The question here is which of 12 crystals of space group P4/mmm has a density of 5.061 g/cm³, within 0.400 g/cm³. The density is calculated with PBE in VASP 6.6.1, one candidate at a time.

The table below gives the known mean atomic mass of each candidate.

| candidate | mean atomic mass (u) |
|---|---|
| Ta3AlN4 | 78 |
| BF | 15 |
| HgPd | 154 |
| Ge2SbO3 | 53 |
| ScAgSbCl | 78 |
| TaSb | 151 |
| Sc4BP3 | 35 |
| NbSnSe4 | 88 |
| TiPdSe2 | 78 |
| LiF | 13 |
| SbSe2 | 93 |
| Mg3ZnO4 | 25 |

Earlier results for crystals of space group P4/mmm show that those with a higher mean atomic mass mostly have a higher density, so I used that to guide the choice. Starting with SbSe2, the result was 5.669 g/cm³. The value is too high, so the next choice was NbSnSe4, whose mean atomic mass is lower at 88 u. It came out at 6.046 g/cm³. The result for NbSnSe4 did not follow the rule of thumb and moved away from the target. The mean atomic mass is clearly not the only thing that matters, so I kept going. Since the result is above the target, I moved to a lower mean atomic mass and took ScAgSbCl (78 u), which gave 5.079 g/cm³. With 5.079 g/cm³, ScAgSbCl meets the target of 5.061 g/cm³. In all, this took three runs.